Which of 9 crystals that contain platinum has a transverse speed of sound of 2.369 km/s, within 0.050 km/s? The transverse speed of sound is calculated for one candidate at a time, with PET-OMat-S in UPET. Values of the mean nearest-neighbour distance from earlier calculations are given below for all candidates.

```
candidate         mean nearest-neighbour distance (Å)
MnFe2Pt (P-6m2)                                2.5418
Al4CuPt3 (R3)                                  2.5810
TiAgPt2 (P4/mmm)                               2.8059
FeNi6Pt (P4/mmm)                               2.4971
Co4Pt5 (I4/mmm)                                2.6361
Ti2AgPt (P4/mmm)                               2.7878
Ta2PtW (P4/mmm)                                2.8091
GaPt2 (P-62m)                                  2.6559
AgAuPt (C2/c)                                  2.8333
```

In the earlier results for crystals that contain platinum, the transverse speed of sound was mostly lower for crystals whose mean nearest-neighbour distance is larger. This trend guided the order in which candidates were examined.

For the first candidate, FeNi6Pt, a value of 2.870 km/s is found. With the result too high, Co4Pt5 is taken next, as its mean nearest-neighbour distance of 2.6361 Å is larger. It gives 2.270 km/s. A straight line through the last two results puts the target at a mean nearest-neighbour distance of about 2.6132 Å. Of the remaining candidates, Al4CuPt3 comes closest (2.5810 Å), and it gives 2.335 km/s. The target 2.369 km/s is thereby met, so this crystal was taken as the one looked for.